For SiC (wurtzite), the pressure is varied until the lattice parameter c comes to 5.01 Å within 0.01 Å, with each run calculated by PET-MAD-S 1.6 in UPET 0.3.1. Runs are possible only at the following settings: 0, 5, 10 and 20 GPa.

The search begins at 0 GPa, which gives 5.05 Å. So far the result is too high. It is known that pressure usually shortens the lattice parameters. Following this, the search moves to 10 GPa and obtains 4.98 Å. The linear estimate through the last two points is about 5.7 GPa. At 5 GPa, the nearest setting available, the result is 5.01 Å. This lies within the tolerance, so the search ends here.